# Finding the biaxial strain in the (100) plane that gives SiGeO4 (P2_1) the wanted density

The question here is at which biaxial strain in the (100) plane the density of SiGeO4 (P2_1) reaches 3.030 g/cm³, within 0.010 g/cm³. I answer it with calculations using PBE in GPAW. The calculations can be set up at -3.6, -2.4, -1.2 and 0 %, and at no other settings.

At 0 % the result is 2.969 g/cm³. So far the result is too low. It is known that stretching a crystal usually lowers its density. That points to -2.4 % as the next setting, and it gives 3.104 g/cm³. The straight line through the two latest points crosses the target at roughly -1.1 %. At -1.2 %, the nearest setting, the value is 3.036 g/cm³. The result is within the tolerance, so no further runs are needed. The search took three runs in total.

The runs described so far are listed below in the order in which they were done.

\begin{tabular}{lr}
\hline
strain (\%) & density (g/cm³) \\
\hline
0 & 2.969 \\
-2.4 & 3.104 \\
-1.2 & 3.036 \\
\hline
\end{tabular}